At what pressure does the minimum direct gap of Cd3Te2Se (P3m1) reach 0.77 eV, to within 0.01 eV? We answer this with calculations using SCAN in GPAW. The crystal structures used here had been relaxed beforehand with another method, LDA. The setting cannot be varied freely here, because results can be obtained at 0, 1.5, 3, 4.5 and 6 GPa and at no other values.

The first run, at 0 GPa, gives 0.68 eV. The value from the first run, made at an extreme setting, is too low. Because no setting lies further out on that side, the search must turn toward the others, and the next run, with 1.5 GPa, gives 0.71 eV.

From a linear estimate through the last two runs, the target should lie near 4.5 GPa. The closest setting on offer is 4.5 GPa, which gives 0.75 eV. The straight line through the two latest runs meets the target at about 6.0 GPa. Taking the nearest available setting, 6 GPa, we find 0.77 eV. The result is within the tolerance of the target, so we stop here, having made four runs.